Using HSE06 in VASP, the ionisation energy is calculated for candidates from 13 films with (0001) faces in turn until one lies within 0.20 eV of 9.20 eV. The crystal structures were relaxed with PBEsol before these calculations. Earlier calculations provide the band gap of all candidates. They are collected in the table below.

| candidate | crystal structure | film | band gap (eV) |
|---|---|---|---|
| Ge4Br(0001) | – | 13 Å, H-capped, Br at the surface | 0.841 |
| Mg3P2(0001) | P-3m1 | 13.0 Å | 2.428 |
| In2O3(0001) | R-3c | 7.2 Å | 3.065 |
| Gd2O3(0001) | P-3m1 | 17.5 Å | 5.261 |
| Nd2O3(0001) | P-3m1 | 6.0 Å | 4.023 |
| Sn3N4(0001) | P6_3/m | 5.2 Å | 0.949 |
| Al3InO6(0001) | – | 9 Å, In at the surface | 3.454 |
| Ge4F(0001) | – | 13 Å, H-capped, F at the surface | 0.842 |
| Na3Bi(0001) | P6_3/mmc | 14.4 Å | 0.455 |
| LaCl3(0001) | P6_3/m | 10.8 Å | 5.655 |
| GdCl3(0001) | P6_3/m | 8.1 Å | 6.349 |
| Ba3GaN3(0001) | – | 8 Å, Ga at the surface | 1.379 |
| Ge3N4(0001) | P6_3/m | 7.7 Å | 1.977 |

To steer the search, the trend from earlier results for films with (0001) faces is used. Where the band gap is larger, the ionisation energy is mostly higher as well.

Ge4F(0001) is calculated first and gives 7.46 eV. Since the value is below the target, a crystal with a larger band gap is chosen next. This is In2O3(0001) (3.065 eV), which gives 7.80 eV. The result is too low, so the next candidate has a larger band gap: Gd2O3(0001), at 5.261 eV. It gives 6.95 eV. Against the trend, Gd2O3(0001) moves the result away from the target. The search continues, with band gap treated as a guide rather than a rule. To bring the value up, GdCl3(0001) is calculated next, with a larger band gap of 6.349 eV. It yields 9.07 eV. With this result the target of 9.20 eV is met, and the search stops after four runs.